We want the biaxial strain in the (0001) plane at which ZrHf4Se10 (P-3m1) has a mean nearest-neighbour distance of 2.6699 Å, give or take 0.0009 Å. To find it we run rev-vdW-DF2 calculations with Quantum ESPRESSO 7.5. What we have to work with is a fixed set of settings, namely -2.4, -1.6, -0.8 and 0 %.

First we try 0 %. That gives 2.6820 Å. The value so far is too high, and since stretching a crystal usually moves its atoms apart, the next setting to try is -1.6 %, which gives 2.6698 Å. That result is within the tolerance, and the search ends.